### Adjusting the pressure to obtain a chosen change in volume per atom for W3MoO12 (P4mm)

The aim of this part is to find the pressure at which the change in volume per atom of W3MoO12 (P4mm) reaches −6.5 %, to within 0.2 %, using LDA calculations in SIESTA 5.4.2. Only the settings 4, 8, 12 and 16 GPa were available for the runs.

The search begins at 8 GPa, where the result is −3.6 %. As the value so far is too high and one run gives no direction, a second calculation at 12 GPa was carried out, with the result −5.1 %. A linear estimate from the last two runs puts the target near 15.7 GPa, so I chose the nearest available setting, 16 GPa, where the result is −6.5 %. This meets the target of −6.5 % within the tolerance, which brought the search to an end.

Every run described in this section appears in the table below, ordered from first to last.

```
pressure (GPa)  change in volume (%)
8                               −3.6
12                              −5.1
16                              −6.5
```